# The electron affinity of films with (100) faces that contain oxygen and the search for a target value

The aim is to find which of 11 films with (100) faces that contain oxygen has an electron affinity of 3.5 eV, within 0.1 eV. The electron affinity is calculated for one candidate at a time with LDA in CP2K. The calculations used crystal structures that had been relaxed beforehand with PBE. Earlier calculations give the following values of band gap for the candidates.

| candidate | crystal structure | film | band gap (eV) |
|---|---|---|---|
| Ga2O3(100) | C2/m | 12.1 Å | 1.81 |
| CO2(100) | P4_12_12 | 4.1 Å | 4.69 |
| ZrSO(100) | P4/nmm | 3.6 Å | 1.94 |
| Sc4Se2SO3(100) | C2 | 4.4 Å | 1.58 |
| KLaTi2O6(100) | I-42m | 8.3 Å | 2.15 |
| ZrTiO4(100) | I-4m2 | 3.9 Å | 3.45 |
| TiGeO4(100) | Cmmm | 9.7 Å | 0.81 |
| TiO2(100) | P4_2/mnm | 4.6 Å | 3.07 |
| CaMnO3(100) | Pnma | 10.7 Å | 0.24 |
| Al2O3(100) | Pbcn | 3.5 Å | 2.91 |
| LaAl2BiO6(100) | I-42m | 5.4 Å | 3.13 |

The choice was guided by earlier results for films with (100) faces that contain oxygen, among which those with a larger band gap mostly have a smaller electron affinity.

The first calculation, for ZrSO(100), gives 4.8 eV.

Because this is too high, we move to a larger band gap and calculate LaAl2BiO6(100), whose band gap is 3.13 eV. This gives 2.2 eV.

A straight line through the last two results puts the target at a band gap of about 2.54 eV. Of the remaining candidates, Al2O3(100) comes nearest (2.91 eV), and it gives 3.5 eV.

The target is met by Al2O3(100), with 3.5 eV. The search took three runs.